The aim was to find the share of N replaced by C at which the lattice parameter a of Li2MnN2 (P-3m1) reached 3.002 Å, within 0.001 Å. This was answered with PET-OMat-S+D3(BJ) calculations in UPET 0.3.1. Only the settings 0, 4.17, 6.25 and 12.5 % were available for the runs.

The run at 4.17 % came first and gave 3.007 Å. The result exceeded the target, but a single run gave no direction. A second run at 12.5 % gave 3.014 Å.

The wrong way: a run on the other side, at 0 %, gave 3.002 Å. The value lay within the tolerance, which ended the search.

Each run described above appears below, in the order in which it was made.

```
share replaced (%)	a (Å)
4.17	3.007
12.5	3.014
0	3.002
```